At what biaxial strain in its plane is the minimum direct gap of GaTe (single layer) equal to 2.51 eV, within 0.04 eV? r2SCAN calculations in VASP give the answer. The search is limited to -2, -1, 0, +1 and +2 %, as runs at other settings are not possible.

Starting at 0 % gives 2.23 eV. The result is too low, and a single run cannot tell which way to move. At +2 % it is 1.78 eV. A linear estimate from the last two runs puts the target near -1.2 %. The closest setting, -1 %, gives 2.48 eV. That result is close enough to 2.51 eV. The search stops after three runs.

The runs, in the order in which they were carried out, are as follows.

```
strain (%)	minimum direct gap (eV)
0	2.23
2	1.78
-1	2.48
```